The question addressed here is what biaxial strain in the (0001) plane gives Mg6BiAs3 (R-3m) a mean nearest-neighbour distance of 2.6948 Å, to within 0.0020 Å. Each step is a calculation with PET-OMat-S, carried out in UPET. The available settings are limited to -1.5, -0.75, 0, +0.75 and +1.5 %.

The search begins at 0 %, which yields 2.7006 Å. The value so far is too high. Since stretching a crystal usually moves its atoms apart, the next run used -0.75 %, which gave 2.6940 Å. The result falls within the tolerance, which completes the search.